# Selecting from crystals of three elements by Debye temperature

Which of 10 crystals of three elements has a Debye temperature of 374 K, within 20 K? The Debye temperature is calculated with PBEsol in CP2K, one candidate at a time.

For all candidates the mean atomic mass is known beforehand:

```json
[
  {"candidate": "ScAlAs2 (P4/mmm)", "mean atomic mass (u)": 55.45},
  {"candidate": "ScAlP2 (P4/mmm)", "mean atomic mass (u)": 33.47},
  {"candidate": "KLi2Sb (Heusler)", "mean atomic mass (u)": 43.68},
  {"candidate": "TiCo2Ir (P4/mmm)", "mean atomic mass (u)": 89.49},
  {"candidate": "TaNbN2 (P-6m2)", "mean atomic mass (u)": 75.47},
  {"candidate": "TaNbRu2 (P4/mmm)", "mean atomic mass (u)": 119.00},
  {"candidate": "ScAlSb2 (P4/mmm)", "mean atomic mass (u)": 78.86},
  {"candidate": "TaSi2B (P3m1)", "mean atomic mass (u)": 61.98},
  {"candidate": "ScAlN2 (P4/mmm)", "mean atomic mass (u)": 24.99},
  {"candidate": "Pb2SeS (P4/mmm)", "mean atomic mass (u)": 131.36}
]
```

Earlier results for crystals of three elements show that those with a higher mean atomic mass mostly have lower values of Debye temperature. This guides the choice.

Calculated first, TiCo2Ir gives 491 K. This is above the target. A candidate with a higher mean atomic mass should help, and TaNbRu2 has one, at 119.00 u. Its result is 361 K. This is the crystal that was looked for, and the search ends.